We want to find the biaxial strain in the (001) plane at which the mean nearest-neighbour distance of SrTaNO2 (I4/mcm) reaches 2.139 Å, within 0.002 Å. We answer this with calculations using PBEsol in VASP. The runs are limited to -2.4, -1.2, 0, +1.2 and +2.4 %.

At -2.4 %, the first run gives 2.115 Å. The value so far is too low. We know that stretching a crystal usually moves its atoms apart. So the next run used -1.2 %. It gave 2.126 Å.

From the last two runs, a straight line puts the target near +0.2 %. We use 0 %, which is nearest. This gives 2.138 Å. This result is within the tolerance. The search took three runs in total.